The aim is to find, among 10 crystals that contain antimony, one with an estimated Vickers hardness of 6.0 GPa within 0.1 GPa. Candidates are calculated one at a time with PET-MAD-S 1.6 in UPET. Values of formation energy from prior calculations are available for all candidates:

```
candidate,structure,formation energy (eV/atom)
Al2In2SbAs3,Pmm2,-0.400
Ga3In2Sb5,Imm2,-0.224
In6Sb3As2P,Cm,-0.275
Al4SbP3,P-43m,-0.546
AlIn5SbAs3P2,Cm,-0.362
Ga2In2SbP3,R3m,-0.286
AlIn3Sb2P2,Fmm2,-0.290
In5SbAs3P,Cm,-0.335
Al2GaSb2As,I-4m2,-0.341
Al3SbAs2,I-4m2,-0.469
```

For crystals that contain antimony, previous results indicate that the estimated Vickers hardness is mostly lower where the formation energy is higher. Candidates are chosen accordingly.

For the first candidate, Al2GaSb2As, the estimated Vickers hardness is found to be 4.9 GPa. The result falls short of the target, so the search turns to a lower formation energy. With Al3SbAs2, whose formation energy is -0.469 eV/atom, the value is 5.3 GPa. This is too low, so a crystal with a lower formation energy is taken next: Al4SbP3, whose formation energy is -0.546 eV/atom. It gives 6.2 GPa. The search ends here without a match. On the results so far and the rule guiding the search, the sought crystal should have a formation energy between -0.546 eV/atom and -0.469 eV/atom, but none of the untried candidates falls in that range. The nearest result was that of Al4SbP3, at 6.2 GPa.